A search among crystals that contain oxygen for a wanted value of refractive index

The aim was to find, among 13 crystals that contain oxygen, a crystal whose refractive index is 1.7 to within 0.1. Each candidate was calculated separately using PBE in VASP. Earlier calculations provide the band gap for every candidate, as shown in the following table.

| candidate | band gap (eV) |
|---|---|
| LiNb2HO6 (R3) | 3.054 |
| TiGeO4 (P2_1/c) | 1.468 |
| Li2O (antifluorite) | 4.964 |
| SrSnB2O6 (R-3) | 3.594 |
| YTaO4 (C2/c) | 4.046 |
| TiSiN2O (P2_1) | 2.392 |
| Na2TaNbO6 (Fm-3m) | 1.917 |
| LaLuAl2O6 (I-42m) | 3.908 |
| Sr2TiSnO6 (P4/mbm) | 1.964 |
| La4S5O (Cm) | 2.156 |
| ZrSiO4 (Cmmm) | 1.401 |
| WSO6 (R-3) | 1.909 |
| AgBiO2 (P6_3/mmc) | 0.763 |

For crystals that contain oxygen, previous results indicate that the band gap and the refractive index tend to move in opposite directions: where the band gap is larger, the refractive index is mostly lower. This informs the order of candidates.

The calculation for ZrSiO4, the first candidate, gives 2.1. Since the result is above the target, I chose a crystal with a larger band gap, namely LiNb2HO6 (3.054 eV), which gave 2.5. The result for LiNb2HO6 moved away from the target, against the rule of thumb, so the band gap is evidently not all that counts. Since the result is above the target, I chose a crystal with a larger band gap, namely Li2O (4.964 eV), which gave 1.7. With this result, the crystal sought has been found, after three runs.